Our target is a density of 5.17 g/cm³, within 0.10 g/cm³, among 11 crystals that contain arsenic. The density is calculated one crystal at a time with rev-vdW-DF2 in Quantum ESPRESSO. We start from the known mean atomic mass of each candidate:

<table>
<tr><th>candidate</th><th>structure</th><th>mean atomic mass (u)</th></tr>
<tr><td>Ge2BiAsTe5</td><td>P3m1</td><td>119</td></tr>
<tr><td>TlAuAsCl</td><td>P3m1</td><td>128</td></tr>
<tr><td>Sb3AsSeS2</td><td>Cm</td><td>83</td></tr>
<tr><td>Ge2SbAsSe5</td><td>P3m1</td><td>82</td></tr>
<tr><td>AsP5</td><td>Cm</td><td>38</td></tr>
<tr><td>Ga8As3N5</td><td>P3m1</td><td>53</td></tr>
<tr><td>AlB2As3</td><td>Fmm2</td><td>46</td></tr>
<tr><td>B6AsN5</td><td>P-62m</td><td>17</td></tr>
<tr><td>As2Se3</td><td>C2/m</td><td>77</td></tr>
<tr><td>As2O3</td><td>Fd-3m</td><td>40</td></tr>
<tr><td>GaBAsN</td><td>Amm2</td><td>42</td></tr>
</table>

We can use a trend from earlier results. For crystals that contain arsenic, the density is mostly higher where the mean atomic mass is higher. Our first calculation, for As2O3, gives 3.92 g/cm³. Too low, so we move to a higher mean atomic mass and try As2Se3 (77 u), which gives 5.35 g/cm³. That is too high, so next we take a crystal with a lower mean atomic mass: Ga8As3N5, whose mean atomic mass is 53 u. It gives 4.98 g/cm³. Let's close this search. Our rule and the runs so far tell us the right crystal should sit between 53 u and 77 u in mean atomic mass. There is no remaining candidate in that interval. Of everything we computed, As2Se3 came closest, with 5.35 g/cm³.